Finding the biaxial strain in the (001) plane that gives Mg2As2O7 (C2/m) a chosen in-plane stress

We seek the biaxial strain in the (001) plane at which Mg2As2O7 (C2/m) has an in-plane stress of -1.3 GPa, to within 0.3 GPa, and we use SevenNet-0 in SevenNet to find it. We can run the calculation only at -2, -1, +1 and +2 %.

At -2 %, the starting point, the calculation yields -3.0 GPa.

So far the value is too low. Given that more stretching needs more tensile stress, the search turns to -1 %, where the calculation yields -1.4 GPa.

The value falls within the tolerance, which concludes the search.